The aim is the pressure that brings the lattice parameter a of Si4Ge2SnC3 (R3m) to 3.4208 Å within 0.0040 Å. The calculations use LDA in VASP. Calculations are available only at 0, 2, 4, 6 and 8 GPa.

A first run at 0 GPa returns 3.4488 Å. It is known that pressure usually shortens the lattice parameters. As the result was too high, the search moved to 2 GPa and obtained 3.4291 Å. The last step went the right way, yet not far enough. A further run at 6 GPa gives 3.3928 Å. Since the results at 2 GPa and 6 GPa bracket the target, we run at 4 GPa, between the two, and obtain 3.4107 Å. Between 2 GPa and 4 GPa, two adjacent settings, the result passes through 3.4208 Å without either run falling within the tolerance. The search thus ends without a match. The nearest result, 3.4291 Å, belongs to 2 GPa, and interpolation places the target at about 2.9 GPa.